You wanted to know what share of S replaced by Se brings the lattice parameter b of Mg2GaAgS4 (Pmn2_1) to 6.7319 Å, give or take 0.0200 Å. I ran PBEsol calculations in VASP 6.6.1 to find out. The set-up only allows runs at 0, 37.5, 50, 87.5 and 100 %, so I can't check any intermediate values.

A first calculation at 87.5 % came out at 7.0669 Å. That is above the target. To see which way the value moves, a second run was needed, and at 50 % it gave 6.9132 Å. Going by a straight line through the two most recent runs, the target should lie near 6 %. I used the nearest available setting, 0 %, which gave 6.7396 Å. That falls within the tolerance, so no further runs were needed.